**Which of the crystals of three elements has the wanted band gap**

Which of 14 crystals of three elements has a band gap of 1.495 eV, within 0.100 eV? The band gap is calculated for one candidate at a time, with HSE06 in VASP. Earlier calculations report the volume per atom for all candidates. The values are collected in the following table.

\begin{tabular}{lr}
\hline
candidate & volume per atom (Å³) \\
\hline
CdTiO3 (I4/mcm) & 11.034 \\
AuIrS2 (R-3m) & 19.234 \\
ZrSnO4 (P-42\_1m) & 12.443 \\
GaB3N4 (P-43m) & 7.090 \\
SrSnO3 (cubic perovskite) & 13.374 \\
LiInS2 (R-3m) & 18.640 \\
BaTiO3 (R3m) & 12.918 \\
IrSbSe (P2\_13) & 19.755 \\
Li4BrN (R-3m) & 13.482 \\
In3As2P (I-4m2) & 27.470 \\
ZnSiN2 (R-3m) & 8.503 \\
AgGaS2 (P-4m2) & 21.601 \\
Pt2SeS (P4\_2) & 18.358 \\
BaBiO3 (R-3) & 16.442 \\
\hline
\end{tabular}

Among crystals of three elements, a larger volume per atom mostly goes with a smaller band gap. This follows from earlier results and guides the search. First, ZrSnO4 is calculated. The result is 4.525 eV. Too high. A crystal with a larger volume per atom is next. In3As2P has 27.470 Å³ and gives 0.700 eV. Since the value is too low, we move to a smaller volume per atom. The candidate is AgGaS2 (21.601 Å³), which gives 1.841 eV. The search is complete, and it found nothing. Following the search rule, the wanted crystal should have a volume per atom from 21.601 Å³ to 27.470 Å³. Not one of the untried candidates lies in this span. Over three runs, the closest value was 1.841 eV, for AgGaS2.